### Search over biaxial strain in the (010) plane for a target density of WMoSe4 (Pmmn)

Using UPET with PET-OMat-S+D3(BJ), I looked for the biaxial strain in the (010) plane at which the density of WMoSe4 (Pmmn) came to 8.227 g/cm³, allowing a deviation of 0.009 g/cm³. Runs were possible at -0.5, 0, +0.5 and +1 % and at no other settings.

The starting point was +1 %, and the run there gave 8.171 g/cm³. With the result too low, I used the fact that stretching a crystal usually lowers its density to pick the side of the next step. +0.5 % gave 8.230 g/cm³. The result was within the tolerance, which ended the search after two runs. For exactly 8.227 g/cm³, interpolating between the runs gave a setting of about +0.525 %.